The question was which of 12 crystals of space group I4/mcm that contain oxygen had a density of 7.478 g/cm³, within 0.100 g/cm³. The density was calculated with MACE-MPA-0 in MACE, one candidate at a time. Already known for all candidates was the mean atomic mass, as shown in the following table.

| candidate | mean atomic mass (u) |
|---|---|
| YGaO3 | 41.3 |
| SrPbO3 | 68.6 |
| YScO3 | 36.4 |
| SrHfO3 | 62.8 |
| BaCu2B2O6 | 34.7 |
| BaSnO3 | 60.8 |
| CaOsO3 | 55.7 |
| Ba3SiO5 | 57.8 |
| SrTaNO2 | 62.9 |
| LaAlO3 | 42.8 |
| ScAlO3 | 24.0 |
| YAlO3 | 32.8 |

Among crystals of space group I4/mcm that contain oxygen, a higher mean atomic mass had mostly gone with a higher density in earlier results. The choice of candidates followed this trend.

Starting with Ba3SiO5, the calculation gave 5.494 g/cm³.

The value lay below the target. The next candidate therefore had a higher mean atomic mass: SrPbO3, with 68.6 u, which gave 7.443 g/cm³.

This crystal was therefore the one sought, and the search ended after two runs.